For TaReW2S8 (P-6m2), we search for the strain along [11-20] under uniaxial stress that gives a volume per atom of 17.917 Å³ within 0.020 Å³. The calculations use PBE+D3(BJ) in the unnamed code. The available settings are -2, -1, 0, +1 and +2 %, and no others.

The first run, at -1 %, gives 17.605 Å³.

The value so far is too low. Since stretching a crystal usually gives it more volume, the next run moves to 0 %, which gives 17.707 Å³.

A linear estimate from the last two runs places the target near +2.1 %. We run at +2 %, the closest setting available, and obtain 17.907 Å³.

The value falls within the tolerance, and the search concludes here.